Which of the crystals of three elements has the wanted minimum direct gap

The task is to pick from 12 crystals of three elements one whose minimum direct gap is 3.291 eV, to within 0.100 eV. I run PBEsol+D3 calculations in SIESTA 5.4.2 for one candidate after another. Before these calculations, I relaxed the crystal structures with r2SCAN.

For every candidate the mean atomic mass is known beforehand:

```
candidate,mean atomic mass (u)
SrGeO3 (P6_3mc),41.65
Al2SiO5 (P-1),20.26
SrSnO3 (P6_3mc),50.87
Ga3InN4 (R3m),47.50
Ba3In2O6 (I4/mmm),67.06
Sr3Si2Sb4 (C2/c),89.56
Sr3Si2P4 (C2/c),49.21
Ga2GeS (I-42d),61.03
Ga2AsP (Pmn2_1),61.34
Al2CdS4 (I-4),42.09
GaCuS2 (I-42d),49.35
SrPbO3 (P6_3mc),68.56
```

In earlier results for crystals of three elements, the minimum direct gap is mostly smaller when the mean atomic mass is higher. This tells me which candidate to try. I begin with Sr3Si2Sb4 and get a minimum direct gap of 0.567 eV. The value is too low, so the next candidate is Ga2GeS, with a lower mean atomic mass of 61.03 u. It yields 0.793 eV. The result is below the target. Next I try SrGeO3, whose mean atomic mass is lower (41.65 u), and obtain 3.280 eV. The result is within the tolerance, so this is the crystal I wanted.